The candidates are 12 crystals that contain niobium. The goal is a formation energy of -0.350 eV/atom, within 0.050 eV/atom. We calculate the formation energy of one candidate after another, with OFR2 in VASP.

The mean atomic mass of each candidate is already known:

| candidate | structure | mean atomic mass (u) |
|---|---|---|
| Hf2TiNbN2 | Amm2 | 87.63 |
| HfNbSi | Ima2 | 99.83 |
| Nb3Sb | Pm-3n | 100.12 |
| Nb7W | I4/mmm | 104.27 |
| ZrNb2WN4 | P3m1 | 64.61 |
| NbInO4 | P2/c | 45.29 |
| Nb3Sn | Pm-3n | 99.36 |
| Nb4Co4SiGe3 | P-43m | 71.11 |
| Nb7Mo | I4/mmm | 93.29 |
| Nb4CN3 | Fmm2 | 53.21 |
| Nb3Al | Pm-3n | 76.43 |
| NbGe2 | P6_222 | 79.39 |

For crystals that contain niobium, those with a higher mean atomic mass mostly have a higher formation energy. This guides the choice. The first candidate is HfNbSi. Its formation energy comes out as -0.679 eV/atom. The value is too low. A higher mean atomic mass should help, so we try Nb7W (104.27 u). It gives -0.017 eV/atom. From the last two results, a straight line points to a mean atomic mass near 102.04 u. Nb3Sb is nearest among the rest, at 100.12 u. It gives -0.333 eV/atom. This crystal fits. The search stops here.